Finding the thickness of a film with (100) faces that gives Ga4InAs5 (I-4) the mean nearest-neighbour distance we want

Suppose we want the mean nearest-neighbour distance of Ga4InAs5 (I-4) to be 2.5178 Å, give or take 0.0020 Å. What thickness of a film with (100) faces is needed? Calculations with PBEsol, using GPAW 26.7.0, will tell us. Each calculation has to use one of the settings listed here: 4.6, 9.1, 13.7 and 18.2 Å.

Our first calculation is at 4.6 Å. The result is 2.5421 Å.

Our first run sat at one end of the range of settings, and the value it gave was too high. The only way forward is towards the other end, so we try 9.1 Å next and obtain 2.5178 Å.

The result is close enough to the target value of 2.5178 Å, so no further runs are needed.